At which biaxial strain in the (0001) plane does the Drude plasma energy of Ti (hcp) reach 3.93 eV, within 0.01 eV? We answer this with a series of PBEsol calculations in VASP. Because the runs could be performed only at -2.4, -1.6, -0.8 and 0 %, the search for the wanted value is restricted to these settings.

At -2.4 %, the initial run gives 3.82 eV. With the first run at a limit of the range and its value too low, the search could move in one direction only. It turned next to -1.6 %, and the result was 3.88 eV. Drawing a straight line through the last two results places the target near -0.93 %. The run at -0.8 %, the nearest possible setting, gives 3.93 eV. This meets the target of 3.93 eV within the tolerance, and the search stops.